This search looks for the share of In replaced by Ga at which the shear modulus of InAs (zinc blende) equals 43 GPa within 1 GPa. Each run is a PBEsol calculation in VASP 6.6.1. Runs are possible at 0, 25, 50, 75 and 100 %, and at no settings outside this list.

The first run, at 50 %, gives 32 GPa. This is too low. To learn which way to move, I run a second point at 0 %, which gives 26 GPa.

Since the result moved away from the target, I go the other way, to 75 %, and get 36 GPa. The change helped but not enough. Going on to 100 %, I get 43 GPa. The value is within the tolerance, which completes the search in four runs.